Which of 12 films with (110) faces that contain oxygen has a minimum direct gap of 3.1 eV, within 0.1 eV? I calculate the minimum direct gap candidate by candidate with LDA in VASP 6.6.1.

For each candidate the mean nearest-neighbour distance is available from earlier calculations and is listed here.

```
candidate       crystal structure                     film  mean nearest-neighbour distance (Å)
Si6AsN5O3(110)                  –  14 Å, As at the surface                               1.7011
Si2N2O(110)                Cmc2_1                    9.3 Å                               1.6473
HfSiO4(110)              I4_1/amd                    4.6 Å                               1.7192
In2Si2O7(110)                C2/m                   10.3 Å                               1.7155
MgO(110)              zinc blende                   11.2 Å                               1.9219
GaPO4(110)                 C222_1                    4.8 Å                               1.5880
SrO(110)                rock salt                    3.6 Å                               2.2732
TiO2(110)                P4_2/mnm                   12.9 Å                               1.8561
CdO(110)              zinc blende                   14.2 Å                               2.1373
MgCd3O4(110)                    –  14 Å, Mg at the surface                               2.0707
HfO2(110)                  rutile                   10.1 Å                               1.9958
Si6SbN5O3(110)                  –  14 Å, Sb at the surface                               1.7164
```

I guide the choice by a trend seen in earlier results for films with (110) faces that contain oxygen: those with a larger mean nearest-neighbour distance mostly have a smaller minimum direct gap. The first candidate is MgCd3O4(110), which gives 0.4 eV. The last value is too low. I continue with GaPO4(110), whose mean nearest-neighbour distance of 1.5880 Å is smaller, and get 4.4 eV. The linear estimate points to a mean nearest-neighbour distance of about 1.7449 Å. I take HfSiO4(110), whose mean nearest-neighbour distance of 1.7192 Å is nearest among the remaining ones, and get 4.0 eV. A straight line through the last two results puts the target at a mean nearest-neighbour distance of about 2.0144 Å. Among the remaining candidates, HfO2(110) comes nearest (1.9958 Å). It gives 2.9 eV. Drawing a straight line through the last two results gives a mean nearest-neighbour distance of about 1.9455 Å for the target. Of those left, MgO(110) is closest, at 1.9219 Å. The result is 3.2 eV. At 3.2 eV, MgO(110) meets the target of 3.1 eV. I needed five runs.